The question is which of the 15 crystals of space group Pmmm reaches a longitudinal speed of sound of 6.39 km/s within 0.06 km/s. Each candidate gets its own calculation with SevenNet-0 in SevenNet. The mean atomic mass of each candidate is already known:

\begin{tabular}{lr}
\hline
candidate & mean atomic mass (u) \\
\hline
FeCoPd2 & 81.9 \\
NiCuPdSb & 87.6 \\
CoNi2Pt & 92.8 \\
AlRhMo & 75.3 \\
InCuAgRh & 97.3 \\
CoNiW2 & 121.3 \\
FeCoNi2 & 58.0 \\
NiPtRhRu & 114.4 \\
MnFeCoNi5 & 57.9 \\
FeCoPt2 & 126.2 \\
MnFe2CoNi4 & 57.5 \\
TaNbO4 & 56.3 \\
CoNiMo2 & 77.4 \\
AlRhRu & 77.0 \\
Ni3Pd & 70.6 \\
\hline
\end{tabular}

Earlier results for crystals of space group Pmmm show that a higher mean atomic mass mostly goes with a lower longitudinal speed of sound. This guides the choice among the candidates.

InCuAgRh goes first and gives 4.07 km/s. Since this falls short of the target, the search moves to a lower mean atomic mass. MnFe2CoNi4 has 57.5 u and gives 4.92 km/s. That is too low. The next candidate has a lower mean atomic mass. It is TaNbO4, at 56.3 u, and it gives 6.36 km/s. Its value meets the target of 6.39 km/s. This is the crystal that was looked for.